The task is to find, among 9 crystals that contain tungsten, a crystal with a formation energy of -2.398 eV/atom within 0.090 eV/atom. We use PBE in CP2K and treat the candidates one by one.

We know the mean atomic mass of all candidates in advance, as the table below shows.

| candidate | structure | mean atomic mass (u) |
|---|---|---|
| TaW7 | P-4m2 | 183.5 |
| LiAlW2O8 | P2 | 44.1 |
| TiVW2Si4 | Pmm2 | 72.4 |
| ZnCdW2O8 | P2 | 56.1 |
| TiWGe4 | P4/mmm | 87.0 |
| NbW | CsCl type | 138.4 |
| WSi3O8 | C2 | 33.0 |
| W2TeS6O3 | Cmmm | 61.3 |
| HfTi2WSi4 | Pm | 71.3 |

Among crystals that contain tungsten, a higher mean atomic mass mostly goes with a higher formation energy, as earlier results show. The search uses this relation to choose its candidates.

1. The search starts with NbW. Its formation energy is -0.038 eV/atom.
2. Since the result exceeds the target, the next candidate has a lower mean atomic mass. We take WSi3O8 (33.0 u) and find -2.386 eV/atom.

With this crystal the search reaches its goal. It takes two runs in all.